Exercise: tuning the density of states near the Fermi level of CoO (R-3m) through the strain along [1-100] under uniaxial stress

We want the strain along [1-100] under uniaxial stress at which CoO (R-3m) has a density of states near the Fermi level of 0.831 states/eV per atom. A deviation of up to 0.004 states/eV per atom is acceptable. The calculations use PBEsol in VASP 6.6.1. Only the settings -2.4, -1.2, 0, +1.2 and +2.4 % are available for the calculations.

The first run is at 0 %. It gives 0.872 states/eV per atom. This is too high. One run alone does not tell us which way to go, so we try -1.2 %. It gives 0.851 states/eV per atom. From the last two points, a straight line predicts the target at roughly -2.3 %. We choose -2.4 %, which is closest. The result is 0.832 states/eV per atom. This is within the tolerance. The search ends here.